We seek, among 12 crystals that contain germanium, one whose isotopically pure lattice thermal conductivity at 300 K is 15.2 W/(m K) within 2.0 W/(m K), calculating the isotopically pure lattice thermal conductivity at 300 K of one candidate at a time with PBEsol in VASP.

Transverse speed of sound of the candidates, from earlier calculations:

| candidate | structure | transverse speed of sound (km/s) |
|---|---|---|
| CdGeP2 | I-42d | 2.83 |
| Si11Ge | P3m1 | 4.78 |
| TiNiGe | half-Heusler | 3.64 |
| MgGeP2 | I-42d | 3.17 |
| MgGeAs2 | I-42d | 2.45 |
| SiGeO4 | Cmmm | 5.63 |
| Cs2GeCl6 | Fm-3m | 1.35 |
| Ge3SnO8 | Immm | 4.17 |
| MgGeN2 | I-42d | 4.24 |
| GeO2 | P3_221 | 2.43 |
| Si7Ge | P-4m2 | 4.70 |
| Ca6GeO8 | Fm-3m | 4.53 |

In earlier results for crystals that contain germanium, the isotopically pure lattice thermal conductivity at 300 K is mostly higher where the transverse speed of sound is higher. This is used to select among the candidates. First candidate: Si11Ge, with an isotopically pure lattice thermal conductivity at 300 K of 62.0 W/(m K). The result exceeds the target. Next: GeO2, whose transverse speed of sound is lower (2.43 km/s). Result: 6.2 W/(m K). Linear estimate from the last two results: transverse speed of sound about 2.81 km/s. Closest remaining candidate: CdGeP2, at 2.83 km/s. Result: 14.1 W/(m K). CdGeP2 meets the target with 14.1 W/(m K), after three runs.